Search among crystals of four elements for a given minimum direct gap

Search among 13 crystals of four elements for a minimum direct gap of 4.01 eV, tolerance 0.20 eV. Each candidate run separately with HSEsol in VASP 6.6.1. Before these runs, all structures were relaxed with PBEsol. Mean atomic mass for all candidates, known beforehand:

| candidate | structure | mean atomic mass (u) |
|---|---|---|
| YSc6InN8 | C2/m | 37 |
| YIn2BiO6 | P-3m1 | 62 |
| MgPbSeS | P3m1 | 86 |
| Sc2AlGa3N6 | P3m1 | 34 |
| AlGaCdS4 | I-4 | 48 |
| Cd4TeSe2S | Pm | 96 |
| MgZn2Hg3Te6 | P3m1 | 127 |
| CsKNiF6 | F-43m | 38 |
| TiSi2SnO8 | P3 | 29 |
| CdHgTeSe | R3m | 130 |
| NaTi2BiO6 | C2/m | 42 |
| AlIn2Sb2As | P3m1 | 96 |
| KLaHf2O6 | Amm2 | 63 |

For crystals of four elements, a higher mean atomic mass mostly goes with a smaller minimum direct gap. That is from earlier results. We use it to pick the next candidate.

First calculation, TiSi2SnO8: 5.32 eV.

The value is too high. With a higher mean atomic mass of 48 u, AlGaCdS4 is next and gives 3.47 eV.

Linear estimate for mean atomic mass: 42 u. NaTi2BiO6 is closest among those left, with 42 u. Value 4.13 eV.

This crystal is the one we wanted. Search done after three runs.